SrRuO3 (I4/mcm): biaxial strain in the (001) plane needed for a chosen density

Target: a density of 6.15 g/cm³ for SrRuO3 (I4/mcm), within 0.01 g/cm³, to be reached by adjusting the biaxial strain in the (001) plane. Runs use CHGNet 0.3.0 in the chgnet package. The settings open to us are limited to -1, 0, +1 and +2 %.

Starting at 0 %: 6.27 g/cm³. Next run: +1 %, chosen because the value is too high and stretching a crystal usually lowers its density. It gives 6.20 g/cm³. The last two runs give a linear estimate of about +1.7 %. Nearest available: +2 %, with 6.15 g/cm³. Close enough to 6.15 g/cm³, and the search stops here.

All runs above, in order of execution:

| strain (%) | density (g/cm³) |
|---|---|
| 0 | 6.27 |
| 1 | 6.20 |
| 2 | 6.15 |